What strain along [1-100] under uniaxial stress gives Ga2BiAs (P3m1) a volume per atom of 28.369 Å³, within 0.030 Å³? PBE calculations in GPAW 26.7.0 provide the answer. Calculations are available only at -2, -1, 0, +1 and +2 %.

The first result, at 0 %, is 28.489 Å³. So far the result is too high, and stretching a crystal usually gives it more volume. The search therefore continues with -2 %, giving 28.200 Å³.

By a straight line through the last two points the target lies at about -0.8 %. The run at -1 %, nearest to it, gives 28.349 Å³. That lies close enough to the target of 28.369 Å³, and the search stops here.